**The biaxial strain in the (001) plane at which Cs2TiCu2Se4 (P4_2/mcm) reaches a target volume per atom**

Using PET-MAD-S 1.6 in UPET, we determine the biaxial strain in the (001) plane at which Cs2TiCu2Se4 (P4_2/mcm) attains a volume per atom of 27.493 Å³, to within 0.040 Å³. We compute this quantity only at -3, -2, -1 and 0 %.

Starting at −3 %, we obtain a value of 26.644 Å³. So far the value is too low. The known trend that stretching a crystal usually gives it more volume points toward −2 %, and the run there produces 26.957 Å³. A linear estimate from the last two runs puts the target near −0.3 %, so we run at 0 %, the closest available setting, and obtain 27.484 Å³. The result meets the tolerance, and no further runs are needed.

The runs appear below in the sequence in which we performed them.

<table>
<tr><th>strain (%)</th><th>volume per atom (Å³)</th></tr>
<tr><td>−3</td><td>26.644</td></tr>
<tr><td>−2</td><td>26.957</td></tr>
<tr><td>0</td><td>27.484</td></tr>
</table>